Which biaxial strain in the (010) plane gives SnS (Pnma) the wanted volume per atom

At which biaxial strain in the (010) plane does the volume per atom of SnS (Pnma) reach 25.286 Å³, within 0.060 Å³? This is answered with MACE-MPA-0 calculations in MACE. The accessible settings are limited to -3.6, -2.4, -1.2 and 0 %, and no intermediate values can be run.

At 0 %, the first run gives 26.148 Å³. Because stretching a crystal usually gives it more volume, a value that is too high indicates which side to search next. The choice is −1.2 %, giving 25.704 Å³. The last two runs, joined by a straight line, put the target near −2.3 %. −2.4 % is the closest available setting and gives 25.300 Å³. The search is complete, since this value is within the tolerance.